The question here is which of 11 crystals that contain lanthanum has a density of states near the Fermi level of 0.730 states/eV per atom, within 0.020 states/eV per atom. The density of states near the Fermi level is calculated with PBE in the unnamed code, one candidate at a time.

Earlier calculations provide the volume per atom for all candidates. They are collected here.

| candidate | structure | volume per atom (Å³) |
|---|---|---|
| LaPd3 | Cu3Au type | 18.9 |
| LaNi2 | cubic Laves | 16.7 |
| KLaCr2O6 | P4/mmm | 11.4 |
| La3Ti3Al2C2 | P4mm | 20.4 |
| La2Sn | P6_3/mmc | 32.3 |
| LaGa2Ni | Cmmm | 20.1 |
| LaNi2SiPb | I4mm | 19.5 |
| LaYTi2O6 | P4/mmm | 12.0 |
| La2TlCdAg4 | P4/mmm | 24.2 |
| LaY4P5 | R-3m | 23.7 |
| CaLa2CdAg4 | P4/mmm | 25.3 |

We rely on a trend seen in earlier results for crystals that contain lanthanum. Those with a larger volume per atom mostly have a higher density of states near the Fermi level.

We start with LaY4P5. Its density of states near the Fermi level is 0.112 states/eV per atom. Since the value falls short of the target, La2Sn was taken next because of its larger volume per atom of 32.3 Å³. The result is 1.753 states/eV per atom. A straight line through the last two results puts the target at a volume per atom of about 26.9 Å³. Of the remaining candidates, CaLa2CdAg4 comes nearest (25.3 Å³), and it gives 0.802 states/eV per atom. A linear estimate from the last two results points to a volume per atom of about 24.8 Å³. The closest candidate left is La2TlCdAg4, at 24.2 Å³. It gives 0.717 states/eV per atom. The search therefore ends with this crystal.